## The band gap of GaP (zinc blende) as a function of share of P replaced by As

The question taken up next concerns GaP (zinc blende): which share of P replaced by As gives it a band gap of 0.5 eV, to within 0.1 eV? It is settled by calculations with PBE in Quantum ESPRESSO. Calculations are available at 0, 25, 50 and 75 % and at no other settings.

Starting at 50 % gives a value of 0.8 eV. The value exceeds the target, but one run alone does not reveal which way the setting should change. A second run at 0 % gives 1.6 eV. A linear estimate from the last two results puts the target near 69 %. The closest setting that can be used is 75 %, where the result is 0.5 eV. This lies within the tolerance of the target, and the search ends after three runs.

The complete sequence of runs, as carried out, is summarised in the following table.

\begin{tabular}{lr}
\hline
share replaced (\%) & band gap (eV) \\
\hline
50 & 0.8 \\
0 & 1.6 \\
75 & 0.5 \\
\hline
\end{tabular}